## Progress report: thickness of a film with (11-20) faces and the mean nearest-neighbour distance of TaAs (WC type)

The question for TaAs (WC type) is at which thickness of a film with (11-20) faces its mean nearest-neighbour distance reaches 2.6076 Å, within 0.0004 Å. I am answering it with PET-OMat-S calculations in UPET. Runs are possible only at 6.8, 8.4, 10.1 and 11.8 Å, so the answer has to come from these settings.

I started at 8.4 Å, which gives 2.6006 Å.

This is too low. One run does not tell me which direction to go, so I made a second run at 6.8 Å, which gives 2.5901 Å.

Since the result moved away from the target, I reversed direction to 10.1 Å. There the value is 2.6067 Å.

I kept going in the same direction, to 11.8 Å, since the last step was not large enough. This gave 2.6076 Å.

This meets the target within the tolerance, so I concluded the search after four runs.